Search among crystals of four elements for a crystal with a set maximum zone-centre phonon frequency without LO shift

The question addressed is which of 12 crystals of four elements has a maximum zone-centre phonon frequency without LO shift of 892 cm⁻¹, within 30 cm⁻¹. The maximum zone-centre phonon frequency without LO shift is calculated one candidate at a time with PET-OMat-S in UPET. The mean atomic mass of each candidate is already known and is listed below.

| candidate | mean atomic mass (u) |
|---|---|
| CdCo6Cu2Si3 (Cmmm) | 56 |
| HfCrAlC (P6_3mc) | 67 |
| Sc2BeP2Se (P-6m2) | 40 |
| Sc2GaBBi4 (P3m1) | 126 |
| Ca2ScTaO6 (I4/m) | 40 |
| TaGaCu4O8 (I-4m2) | 45 |
| Sr2GaPN4 (P4mm) | 41 |
| MnFeCo3Pt3 (R-3m) | 109 |
| ZrTaV2Si8 (C222) | 50 |
| InCu2AuSn2 (I4mm) | 113 |
| MgZn2HgS4 (P3m1) | 60 |
| SrHfFe2O6 (R32) | 47 |

Earlier results for crystals of four elements show that those with a higher mean atomic mass mostly have a lower maximum zone-centre phonon frequency without LO shift. This trend is used to guide the choice of candidates. A first calculation was made for Sc2GaBBi4, giving 439 cm⁻¹. The value is too low. The search moves to a lower mean atomic mass. For HfCrAlC, with 67 u, the result is 624 cm⁻¹. Since the result was too low, Sc2BeP2Se was chosen next for its lower mean atomic mass of 40 u. A value of 906 cm⁻¹ was obtained. Since this crystal meets the target, it is taken as the result of the search, which required three runs.